Matching a desired formation energy across crystals that contain lead

The question here is which of 16 crystals that contain lead has a formation energy of -2.1284 eV/atom, within 0.1000 eV/atom, with the formation energy calculated for one candidate at a time at the SCAN+rVV10 level in VASP. The table below gives the mean atomic mass of each candidate, which is known beforehand.

```
candidate         mean atomic mass (u)
CdPbAs2 (I-42d)                    117
CoSnPb (Ima2)                      128
PbS2 (I4/mcm)                       90
PbO2 (Pbcn)                         80
CoPb2 (I4/mcm)                     158
ScTaPb2O6 (Pmm2)                    74
PbS (rock salt)                    120
PbSe (CsCl type)                   143
PbF3 (Fm-3m)                        66
TaFePb2O6 (Pmm2)                    75
SiPbP2 (I-42d)                      74
Ba4PbO5 (I4/m)                      84
CdSnPb2Se4 (R3m)                   120
PbO (Pbcm)                         112
Pb2SeS (R-3m)                      131
SiSnPb2P4 (I-4)                     86
```

Earlier results for crystals that contain lead point to a common trend: where the mean atomic mass is higher, the formation energy is mostly higher as well. This relation guided the choice of candidates.

Beginning with SiPbP2, one obtains a formation energy of -0.0227 eV/atom. The value lies above the target, which points to a candidate whose mean atomic mass is lower. For PbF3, with 66 u, the result is -2.1909 eV/atom. As this result meets the target within the tolerance, this crystal is the one being looked for, and the search was complete after two runs.